The task is to locate the biaxial strain in the (001) plane for which the in-plane stress of SrHF (half-Heusler) equals -1.72 GPa, with a tolerance of 0.20 GPa. All runs use LAK in VASP. Because the runs were restricted to -1.5, -0.75, +0.75 and +1.5 %, intermediate settings are not considered here.

A first calculation is made at -0.75 % and gives -0.86 GPa. As the result is too high and more stretching needs more tensile stress, the search moves to -1.5 %. That run gives -1.75 GPa. Since the target of -1.72 GPa is met within the tolerance, the search stops here. An interpolation between the calculated points places exactly -1.72 GPa at about -1.475 %.